## Search over share of O replaced by N for a chosen lattice parameter c of AlInO3 (R3m)

At what share of O replaced by N does the lattice parameter c of AlInO3 (R3m) come to 18.0537 Å within 0.0080 Å? I determined this with PBE+D3(BJ) calculations in VASP. The available runs cover 0, 4.76, 8.33 and 16.67 % and nothing in between.

My first calculation is at 8.33 %. It gives 18.1303 Å. The value is too high. With a single run I cannot tell the direction, so I make a second run at 16.67 %, which gives 18.3461 Å. The linear estimate from the last two points is 5.4 %. I take 4.76 % as the nearest available setting. It gives 18.0706 Å. I go further in the same direction, to 0 %, and obtain 18.0514 Å. With 18.0514 Å at 0 %, the target is met after four runs. Between the runs, the interpolated setting for exactly 18.0537 Å is about 0.57 %.